# Control of the biaxial strain in the (0001) plane to set the density of BiSbTe2Se (R3m)

We determine the biaxial strain in the (0001) plane at which the density of BiSbTe2Se (R3m) reaches 7.053 g/cm³ within 0.007 g/cm³, using PBE+D3(BJ) calculations in CP2K. Calculations are available only at the following settings: -0.75, 0, +0.75 and +1.5 %.

An initial run at −0.75 % gives 7.141 g/cm³. The current value is too high. Since stretching a crystal usually lowers its density, the next run uses 0 % and gives 7.095 g/cm³. From a straight line through the last two runs, the target lies at about +0.68 %. The run at +0.75 %, the closest available setting, gives 7.048 g/cm³. This agrees with the target within the tolerance. The search ends after three runs.